**Finding the pressure at which Na3PS4 (P-42_1c) reaches a target maximum zone-centre phonon frequency without LO shift**

Target: a maximum zone-centre phonon frequency without LO shift of 556.3 cm⁻¹ for Na3PS4 (P-42_1c), within 0.8 cm⁻¹. Setting to vary: pressure. Each value is calculated with LDA in VASP. The setting is limited to a fixed set. It can take 0, 1.5, 3 and 6 GPa, and nothing in between.

At 0 GPa, the first run gives 551.1 cm⁻¹. As the first run was made at an end of the range and fell short, there is just one direction left to explore. Trying 1.5 GPa gives 555.9 cm⁻¹. The tolerance is met, and no further run is needed.